Tuning the volume per atom of ZnCu2GeS4 (I-4) by strain along [110] under uniaxial stress

The question is at which strain along [110] under uniaxial stress the volume per atom of ZnCu2GeS4 (I-4) comes to 17.60 Å³ to within 0.02 Å³. It is answered by calculations with LDA in VASP. The protocol allows calculations at -3, -2, -1 and 0 % and at no intermediate or further settings.

Starting at 0 %, the calculation yields 17.71 Å³.

At this stage the result is too high, and stretching a crystal usually gives it more volume. Setting -1 % is therefore run next. It gives 17.65 Å³.

Drawing a straight line through the two latest results puts the target near -1.8 %, so the next run is at -2 %. It gives 17.57 Å³.

The search ends without a match. Settings -2 % and -1 % are adjacent, and their results bracket the target of 17.60 Å³, yet both fall outside the tolerance. The closest is -2 %, giving 17.57 Å³. Linear interpolation between them places the target at about -1.6 %.